**Al2Co (I4/mmm): thickness of a film with (001) faces required for a given work function**

The question was at which thickness of a film with (001) faces the work function of Al2Co (I4/mmm) would be 3.362 eV, with a tolerance of 0.040 eV. It was answered by runs with PBEsol in VASP. Only the settings 4.1, 8.3, 12.4 and 16.6 Å were open to calculation.

At 16.6 Å, the starting point, the result was 3.052 eV. The first run, at an extreme setting, had fallen short of the target. With only one direction open, 12.4 Å came next. Its result was 3.160 eV. The result had moved toward the target without reaching it, so 8.3 Å, further in the same direction, was tried next and gave 3.376 eV. This lay within the tolerance, and no further settings were tried.